Which of 14 crystals that contain gallium has a band gap of 0.59 eV, within 0.08 eV, is determined by calculating the band gap of one candidate at a time with PBEsol+D3(BJ) in GPAW 26.7.0. The crystal structures had been relaxed beforehand with PBE+D3(BJ).

The candidates and their known mean atomic mass are listed below.

\begin{tabular}{lrr}
\hline
candidate & structure & mean atomic mass (u) \\
\hline
GaSe & P-6m2 & 74 \\
GaS & rock salt & 51 \\
GaBiI & P-3m1 & 135 \\
Ga3InTeSe3 & P3m1 & 86 \\
Al2GaBN4 & P-6m2 & 24 \\
Ga4In4Se5S3 & Pm & 77 \\
AlGa2B3N6 & P-6 & 24 \\
GaIn3Se2S2 & P3m1 & 80 \\
AlGa4In3Se8 & P3m1 & 80 \\
Ga12Te9Se2S & P31m & 91 \\
GaSbTe2Se & R3m & 105 \\
GaCuSb2Se5 & P3m1 & 86 \\
Ga2In2TeSeS2 & P31m & 80 \\
GaS & zinc blende & 51 \\
\hline
\end{tabular}

Earlier results show that for crystals that contain gallium the band gap is mostly smaller when the mean atomic mass is higher. The choice of candidates follows this trend.

The first candidate is Ga3InTeSe3, with a calculated band gap of 0.17 eV.

This is below the target, so a crystal with a lower mean atomic mass is taken next: GaSe, with a mean atomic mass of 74 u. It gives 0.70 eV.

A straight line through the last two results places the target at a mean atomic mass of about 76 u. Of the remaining candidates, Ga4In4Se5S3 comes closest, at 77 u, and gives 0.54 eV.

This lies within the tolerance, which identifies this crystal as the one sought.